The biaxial strain in the (110) plane required for SrF2 (fluorite) to have a band gap of 7.095 eV, within a tolerance of 0.010 eV, is found through a series of PBE calculations in FLEUR. A relaxation with PBEsol preceded these calculations and supplied the crystal structures. Runs can be carried out at -2, -1, 0, +1 and +2 %, and at no other setting.

At 0 %, the initial run gives 7.033 eV.

To learn which way to move from a value below the target, a second calculation is carried out at -2 %. It gives 7.089 eV. This satisfies the tolerance, which concludes the search.